Using r2SCAN in the unnamed plane-wave code, the maximum atomic spin moment is calculated candidate by candidate until one of the 16 crystals that contain europium comes within 0.01 μB of 6.90 μB. Listed below is the volume per atom of the candidates, as found in earlier calculations.

```
candidate     structure  volume per atom (Å³)
Eu2MnCrSb4         Imm2                  26.4
La3Eu3Ga2O10       Fmm2                  14.4
CaEu            WC type                  43.9
Eu3BiP            P-6m2                  39.8
EuPb3            P4/mmm                  29.9
EuB6              Pm-3m                  10.2
SrEuO2             P2/m                  16.7
KEuCu5Pd5          Cmm2                  16.9
Eu3In2O5F2       I4/mmm                  15.4
Eu3Te2S           P-3m1                  31.7
Eu2TeS           P4/mmm                  30.7
EuOs4Sb12          Im-3                  24.2
EuTiO3           I4/mcm                  11.8
SrEuCuO4           I4mm                  12.6
Sr3EuSi8            R32                  23.0
KEuAg5Pd5          Cmm2                  19.9
```

Among crystals that contain europium, a larger volume per atom has mostly gone with a larger maximum atomic spin moment in earlier results, and the search uses this as a guide.

1. First in line is EuOs4Sb12, with a maximum atomic spin moment of 6.86 μB.
2. Since the value is below the target, a candidate with a larger volume per atom is chosen: Eu2MnCrSb4, at 26.4 Å³. Its result is 6.81 μB.
3. Contrary to the rule of thumb, Eu2MnCrSb4 took the value further from the target. Clearly volume per atom does not decide everything, and the search continues. Since the value is below the target, a candidate with a larger volume per atom is chosen: EuPb3, at 29.9 Å³. Its result is 6.90 μB.

The search ends here, since this crystal meets the target of 6.90 μB.